We look for a crystal among 17 crystals of two elements whose mean nearest-neighbour distance is 2.1512 Å, to within 0.0600 Å. Each candidate is calculated separately with SCAN, using VASP. Each candidate is listed below with its mean atomic mass, which is known in advance.

```
candidate    structure  mean atomic mass (u)
MoN              P-62m                 54.98
K3Bi             Fm-3m                 81.57
NbN             I4_1md                 53.46
Si5Ge3            Cmm2                 44.79
CsF          rock salt                 75.95
NbNi3         P6_3/mmc                 67.25
CuSn4             Ccce                107.68
TiN          NiAs type                 30.94
BSb        zinc blende                 66.28
TiN           P6_3/mmc                 30.94
IrSi         CsCl type                110.15
HgBi3       Cu3Au type                206.88
BeS        zinc blende                 20.54
ZrC           P6_3/mmc                 51.62
CsO           P6_3/mmc                 74.45
ScGa3       Cu3Au type                 63.53
ScAs         rock salt                 59.94
```

Previous results for crystals of two elements suggest a rule we can use here: a higher mean atomic mass mostly comes with a larger mean nearest-neighbour distance. We pick candidates accordingly.

1. Run 1: HgBi3, which gives 3.4682 Å.
2. The result is above the target. We therefore choose a candidate with a lower mean atomic mass, namely CuSn4 (107.68 u), and obtain 2.7601 Å.
3. From a linear estimate through the two most recent results, the target should lie at a mean atomic mass of about 22.38 u. The next candidate is BeS, with 20.54 u, and it gives 2.1044 Å.

This crystal is therefore the one we were looking for, and the search ends after three runs.